For MoPb2O5 (C2/m), we look for the strain along [010] under uniaxial stress that brings the effective hole mass to 2.122 mₑ, allowing a deviation of 0.020 mₑ, and we do so by running LAK calculations in VASP. All crystal structures had first been relaxed with r2SCAN, and the calculations were then carried out on those structures. The only settings at which we can run the calculation are -2, -1, 0, +1 and +2 %.

The first run, at 0 %, gives 2.008 mₑ. We are below the target and need a second point to see which way to go. At +2 % the calculation gives 2.238 mₑ. The straight line through the two most recent runs crosses the target at about +1.0 %. Taking the closest available setting, +1 %, we find 2.119 mₑ. That falls within the tolerance, so no further runs are needed, and the search is complete after three runs.